For GeSn3O8 (C2/m), the strain along [100] under uniaxial stress is to be found at which the volume per atom equals 11.612 Å³ within 0.010 Å³. To this end, a series of calculations is performed in MACE with MACE-MPA-0. Runs were possible at -4.5, -3, -1.5 and 0 % only, and the discussion below is confined to these settings.

As a starting point, the calculation at 0 % gives 11.805 Å³. At -3 %, the calculation gives 11.675 Å³. This setting was selected because the preceding value was too high and because stretching a crystal usually gives it more volume. Drawing a straight line through the two most recent results, the target would be met at approximately -4.5 %. The calculation is therefore made at -4.5 %, the nearest available setting, and gives 11.608 Å³. The deviation from the target is within the tolerance. The search is accordingly complete after three runs.

The entries below correspond to the runs just described and are given in the order of execution.

```
strain (%)  volume per atom (Å³)
0                         11.805
-3                        11.675
-4.5                      11.608
```